Looking through crystals that contain germanium for a target formation energy

Finding which of the 10 crystals that contain germanium has a formation energy of −2.178 eV/atom, within 0.070 eV/atom, meant calculating the candidates one after the other, which I did with vdW-DF-cx in SIESTA. I started from the known mean atomic mass of each candidate, listed in the table below.

<table>
<tr><th>candidate</th><th>structure</th><th>mean atomic mass (u)</th></tr>
<tr><td>CuGeO2</td><td>P4/nmm</td><td>42.0</td></tr>
<tr><td>GeSnO2</td><td>Cm</td><td>55.8</td></tr>
<tr><td>NbGe2Sn</td><td>P-4m2</td><td>89.2</td></tr>
<tr><td>SiGeSn3</td><td>R3m</td><td>91.4</td></tr>
<tr><td>GeSnSe2</td><td>Cm</td><td>87.3</td></tr>
<tr><td>ZrTiGe2</td><td>P-6m2</td><td>71.1</td></tr>
<tr><td>Ge2SnPb</td><td>P-4m2</td><td>117.8</td></tr>
<tr><td>Si3GeSnC3</td><td>R3m</td><td>39.0</td></tr>
<tr><td>Ge2Pb3C</td><td>Cm</td><td>129.8</td></tr>
<tr><td>SiGeO4</td><td>Cmmm</td><td>27.5</td></tr>
</table>

Among crystals that contain germanium, a higher mean atomic mass has mostly gone with a higher formation energy in earlier results, which helped decide which candidate to try.

I started with GeSnO2, whose formation energy came out at −1.290 eV/atom. To bring the value down, the next candidate needed a lower mean atomic mass, so I took SiGeO4 (27.5 u), which gave −2.213 eV/atom. This is therefore the crystal the search was meant to find, reached after two runs.